**Finding the biaxial strain in the (0001) plane at which Al2FeF9 (P-3m1) has the required volume per atom**

Calculations with PBE in GPAW serve to determine the biaxial strain in the (0001) plane at which Al2FeF9 (P-3m1) reaches a volume per atom of 12.90 Å³, within 0.02 Å³. The accessible settings are limited to -2, -1, 0, +1 and +2 %, and no intermediate values can be run.

Starting at 0 %, the result is 13.14 Å³.

Physically, stretching a crystal usually gives it more volume. The value so far being too high, the next run uses -1 % and produces 13.01 Å³.

Using a straight line through the last two runs, the estimate is about -1.8 %. The nearest setting, -2 %, yields 12.89 Å³.

The search is complete, since this value is within the tolerance.